This memo tracks a search through 10 crystals of space group Pmmm for a net spin moment per atom of 0.6 μB, within 0.1 μB. Each candidate is run separately with WC in SIESTA 5.4.2. We did not relax the structures in this step. That had already been done with PBEsol. We already have the density of states near the Fermi level of every candidate from earlier calculations. The table sums it up.

```
candidate   DOS within 0.2 eV of the Fermi level (states/eV per atom)
Fe2PdPt                                                         0.641
CoCu2Pt                                                         1.127
Fe2NiPt                                                         0.603
MnFeNi3Pd3                                                      0.664
Ni3Pd                                                           1.637
Fe2Co3Ni3                                                       0.805
Fe2CoNi5                                                        0.629
Fe2CoPt                                                         1.013
CoNi2Pt                                                         1.188
Fe2Ni3Pt3                                                       0.798
```

Among crystals of space group Pmmm, those with a higher density of states near the Fermi level mostly have a smaller net spin moment per atom, judging by earlier results. That shapes which candidate we try.

Starting with Fe2CoPt, we get a net spin moment per atom of 1.8 μB. Too high. Next is Ni3Pd, whose density of states near the Fermi level is higher at 1.637 states/eV per atom, and it gives 0.6 μB. So this is the one, and the search ends here.